**Finding the biaxial strain in the (0001) plane that gives GaCuO2 (P6_3/mmc) a chosen minimum direct gap**

The aim is to find the biaxial strain in the (0001) plane at which GaCuO2 (P6_3/mmc) has a minimum direct gap of 2.638 eV, within 0.006 eV. The runs use GLLB-SC in GPAW 26.7.0. The geometries come from an earlier relaxation with PBE. Calculations are available only at -0.8, 0, +0.8 and +1.6 %.

The first run is made at -0.8 %. The result is 2.713 eV. A result that is too high at an extreme setting leaves settings on one side only. The search therefore continued with +0.8 %. This run gave 2.636 eV.

This is close enough to the target. The search took two runs in all. Interpolation between the runs gives exactly 2.638 eV at about +0.758 %.